### Search over biaxial strain in the (0001) plane for a target volume per atom in ZrHf2Se6 (P-3m1)

This section determines the biaxial strain in the (0001) plane that gives ZrHf2Se6 (P-3m1) a volume per atom of 23.319 Å³, within 0.090 Å³, from PBE+D3(BJ) calculations in VASP. The available settings are limited to -2.4, -1.2, 0, +1.2 and +2.4 %.

At 0 %, the first calculation yields 24.268 Å³. We know that stretching a crystal usually gives it more volume. As the present value is too high, the search continues with -2.4 % and obtains 23.320 Å³. This value is within the tolerance, which ends the search.